**A search among crystals that contain nitrogen for a given minimum direct gap**

Calculations with G0W0@PBE in VASP 6.6.1, one candidate at a time, are to find which of 13 crystals that contain nitrogen has a minimum direct gap of 1.0 eV within 0.2 eV. The crystal structures had been relaxed beforehand with r2SCAN.

The candidates and their known mean atomic mass are these:

\begin{tabular}{lrr}
\hline
candidate & structure & mean atomic mass (u) \\
\hline
NaCSN & R3m & 20 \\
Sc2AlN3 & Immm & 26 \\
YSc2InN4 & P2/m & 44 \\
Ta3NbN4 & C2 & 86 \\
AlIn2N3 & Immm & 50 \\
AlN & rock salt & 20 \\
MgBe2N2 & P-3m1 & 14 \\
NaSeCN & R3m & 32 \\
GaN & wurtzite & 42 \\
Sc2ZnSnN4 & Pm & 41 \\
InAlN2 & P-6m2 & 42 \\
Sc3AlN4 & P-43m & 27 \\
Ca2H3NO6 & P-62m & 16 \\
\hline
\end{tabular}

Among crystals that contain nitrogen, a higher mean atomic mass has mostly come with a smaller minimum direct gap in earlier results, which guides the selection.

1. For NaCSN, the first candidate, the minimum direct gap comes out as 6.8 eV.
2. Since the result lies above the target, the next candidate should have a higher mean atomic mass. The choice is AlIn2N3 (50 u), giving 1.9 eV.
3. Too high. Moving to a higher mean atomic mass, the next candidate is Ta3NbN4 (86 u), which gives 1.0 eV.

With this value inside the tolerance, the search is complete after three runs.